Biaxial strain in the (0001) plane as a control parameter for the volume per atom of Ag2BrCl (R-3m)

The biaxial strain in the (0001) plane at which the volume per atom of Ag2BrCl (R-3m) reaches 23.836 Å³, within 0.040 Å³, was determined from PET-OMat-S calculations performed with UPET. The available settings are restricted to -3, -1.5, 0, +1.5 and +3 %.

A value of 23.432 Å³ resulted from the initial run at 0 %. The value obtained so far was too low. Since stretching a crystal usually gives it more volume, the search moved to +1.5 %, which gave 23.651 Å³.

A straight line through the last two runs reaches the target at about +2.8 %. The nearest available setting, +3 %, gave 23.841 Å³. With this value, the target is reproduced within the tolerance, and the search was terminated.